This search looks among 11 crystals that contain platinum for a volume per atom of 26.28 Å³ within 0.50 Å³. Each candidate is calculated in turn with rev-vdW-DF2 in VASP. For all candidates the mean atomic mass is known in advance, as the table shows.

| candidate | structure | mean atomic mass (u) |
|---|---|---|
| Ni2Pt | I4/mmm | 104.2 |
| PtSnTe4 | P2/m | 137.4 |
| HfPt2SnSe8 | P2/m | 109.9 |
| Pt2SnSe4S2 | C2 | 98.8 |
| PtSi2SnC2 | P3m1 | 65.7 |
| PtReS4 | C2/m | 84.9 |
| TiPtMoSe6 | R3 | 90.3 |
| PtTeSe | P-6m2 | 133.9 |
| PtReSe4 | P2/m | 116.2 |
| PtWTe4 | Cm | 148.2 |
| ZrHfPtSe6 | R3 | 104.3 |

For crystals that contain platinum, earlier results indicate that volume per atom is mostly larger where mean atomic mass is higher. The search uses this to pick candidates.

1. The search begins with HfPt2SnSe8, which gives 23.51 Å³.
2. Too low. Next is PtTeSe, whose mean atomic mass of 133.9 u is higher, with a result of 23.18 Å³.
3. The result for PtTeSe moved away from the target, against the rule of thumb, so mean atomic mass is not all that counts. The search goes on. Since the result is too low, PtWTe4 is chosen next for its higher mean atomic mass of 148.2 u, and it gives 26.19 Å³.

Being within the tolerance, this crystal concludes the search.